The target here is a mean nearest-neighbour distance of 2.576 Å for NiPt (P4/mmm), accepted within 0.003 Å. Runs at different values of the pressure are calculated with WC in GPAW until one meets it. Only the settings 0, 4, 8 and 16 GPa can be computed.

The starting point is 0 GPa, and the result there is 2.604 Å. A result that is too high can be corrected with a known relation, namely that pressure usually brings the atoms closer together. Following it, the search continues at 4 GPa, which gives 2.590 Å. The last two results define a straight line that reaches the target at about 8.0 GPa. Since the closest setting available is 8 GPa, the next run uses it and gives 2.577 Å. This value matches 2.576 Å within the tolerance, which ends the search.